The task is to find the biaxial strain in its plane at which BiSbTe3 (single layer) has a band gap of 1.68 eV, to within 0.01 eV. The answer is sought through PBE0@PBE calculations in GPAW. The geometries were taken from an earlier relaxation with PBEsol. Results can be obtained at 0, +0.8, +1.6 and +2.4 % and at no other setting.

At 0 %, the starting point, the result is 1.74 eV. At the extreme setting used first, the value was too high. This leaves only the settings on one side to be tried. The run at +1.6 % gives 1.60 eV. A straight line through the last two runs reaches the target at about +0.69 %. The nearest available setting, +0.8 %, gives 1.68 eV. This falls within the tolerance of the target, so the search ends.